**Target density of TiTaW2Mo4 (R-3m): scan over biaxial strain in the (0001) plane**

This search looked for the biaxial strain in the (0001) plane at which TiTaW2Mo4 (R-3m) had a density of 12.633 g/cm³, within 0.008 g/cm³. All runs used SevenNet-0 in SevenNet. Runs could be carried out only at -1, -0.5, 0, +0.5 and +1 %.

Starting at +1 %, the calculation returned 12.472 g/cm³. So far the value had been too low. It is established that stretching a crystal usually lowers its density, so 0 % was chosen for the next run, and it gave 12.553 g/cm³. A straight line through the last two runs reached the target at about -0.99 %. The nearest available setting was -1 %, which gave 12.639 g/cm³. With this result inside the tolerance, the search was complete after three runs.